## Search over pressure for a given change in volume per atom of Sr2MnGeO6 (P-3m1)

Task: set the pressure so that the change in volume per atom of Sr2MnGeO6 (P-3m1) is -4.261 %, within 0.200 %. Method: PBEsol. Program: the unnamed code. The choice of setting is limited to 1.5, 3, 4.5 and 6 GPa.

First run at 6 GPa. Result: -5.493 %. The value from the first run is too low. That run used an extreme setting, so only one direction is left. We take 3 GPa next. The result is -2.974 %. A straight line through the last two runs reaches the target at about 4.5 GPa. The nearest available setting is 4.5 GPa. It gives -4.282 %. This is close enough. The search stops.

Each run described above appears in the table, in the order in which it was made.

| pressure (GPa) | change in volume (%) |
|---|---|
| 6 | -5.493 |
| 3 | -2.974 |
| 4.5 | -4.282 |